For ZrTi2N3 (Immm), the aim is to find the strain along [010] under uniaxial stress at which the volume per atom comes to 10.414 Å³ within 0.010 Å³. Calculations with PET-MAD-S 1.6, carried out in UPET, settle the matter. The calculations, however, can be carried out only at the settings -3, -2, -1 and 0 %, and the answer must therefore be sought among these values.

At 0 %, the starting point, the result is 10.483 Å³. It is known that stretching a crystal usually gives it more volume. With the current value too high, this fixes the side on which the search must continue, and the run with -1 % returned 10.414 Å³. That is close enough to 10.414 Å³, so no further run is needed.